I am looking for the pressure at which the lattice parameter a of MgZnO2 (P-6m2) comes to 3.504 Å (within 0.002 Å), using PET-OMat-S in UPET 0.3.1. I have set up calculations at 0, 1.5, 3 and 4.5 GPa only. Settings between these values are not possible.

I started at 0 GPa, which gives 3.516 Å. The value so far was too high. Since pressure usually shortens the lattice parameters, I moved to 3 GPa, on the side this points to, and obtained 3.491 Å. The linear estimate from the last two runs is about 1.4 GPa. At 1.5 GPa, the nearest setting I can use, the result is 3.503 Å. This meets the target within the tolerance, so I concluded the search after three runs.